A search of crystals of space group R3 for a given maximum zone-centre phonon frequency without LO shift

Target: a maximum zone-centre phonon frequency without LO shift of 605.92 cm⁻¹, within 4.00 cm⁻¹, among 12 crystals of space group R3. Method: MACE-MPA-0+D3(BJ) in MACE, one candidate per run. The following table lists the candidates with their mean atomic mass, which is known beforehand.

\begin{tabular}{lr}
\hline
candidate & mean atomic mass (u) \\
\hline
AlGaIn2O6 & 42 \\
YAlGa2O6 & 35 \\
Cd2SiSnO6 & 47 \\
ScGaIn2O6 & 44 \\
LaLuSc2O6 & 50 \\
ZnCdSn2O6 & 51 \\
Y3GaO6 & 43 \\
Mg2TiGeO6 & 27 \\
LuAl3O6 & 35 \\
LuGaIn2O6 & 57 \\
AlGa2InO6 & 38 \\
HfZn2GeO6 & 48 \\
\hline
\end{tabular}

The choice of candidates is guided by a trend seen in earlier results for crystals of space group R3: where the mean atomic mass is higher, the maximum zone-centre phonon frequency without LO shift is mostly lower.

The first candidate is YAlGa2O6, with a maximum zone-centre phonon frequency without LO shift of 704.21 cm⁻¹. Because the last result exceeds the target, ZnCdSn2O6 is taken next for its higher mean atomic mass of 51 u. Its result is 602.65 cm⁻¹. With this the search is complete. This crystal meets the target of 605.92 cm⁻¹ within the tolerance.